## Finding the biaxial strain in the (11-20) plane that gives NiBi (NiAs type) a chosen Fermi velocity

For NiBi (NiAs type), the biaxial strain in the (11-20) plane is sought at which the Fermi velocity comes to 5.856 ×10⁵ m/s (within 0.009 ×10⁵ m/s). The runs use LDA in CP2K. The geometries come from a prior relaxation with PBEsol. Only the settings -1.6, -0.8, 0, +0.8 and +1.6 % are available for runs.

At +0.8 % the first run gives 5.770 ×10⁵ m/s.

This is too low, and one run does not show which way to go. A second run at +1.6 % gives 5.705 ×10⁵ m/s.

A linear estimate from the last two runs gives about −0.26 %. The next run uses the nearest setting, 0 %, and gives 5.828 ×10⁵ m/s.

Not far enough yet. At −0.8 %, further in the same direction, the result is 5.851 ×10⁵ m/s.

The target 5.856 ×10⁵ m/s is met within the tolerance, and the search ends.